This section determines, by GLLB-SC calculations in GPAW 26.7.0, the thickness of a hydrogen-capped film with (110) faces that brings the minimum direct gap of SiC (zinc blende) to 4.664 eV with a tolerance of 0.060 eV. Structural relaxation was carried out separately, with PBE, before the present calculations were run. Calculations can be run only at the following settings: 4.6, 6.2, 7.7 and 9.3 Å.

Starting at 9.3 Å yields 3.479 eV. Next is 6.2 Å, which gives 4.125 eV. It was chosen because the first run, at an extreme of the range, gave a value below the target, so only one side of the range was left to search. Still short of the target, though heading the right way, so the next run goes on to 4.6 Å. The result is 4.694 eV. The result is within tolerance, which concludes the search.